At what pressure does the volume per atom of Sb2PI (P3m1) reach 27.500 Å³, within 0.100 Å³? We answer this with PBE+D3(BJ) calculations in the unnamed code. The settings open to us are limited to 0, 1.5, 3, 4.5 and 6 GPa.

A first calculation at 6 GPa yields 24.632 Å³.

The value so far is too low. Since pressure lowers the volume per atom, the next run uses 4.5 GPa, which gives 25.208 Å³.

Drawing a straight line through the last two results suggests about -1.5 GPa. The nearest setting we can use is 0 GPa, giving 27.498 Å³.

That is within the tolerance of the target, so the search stops here.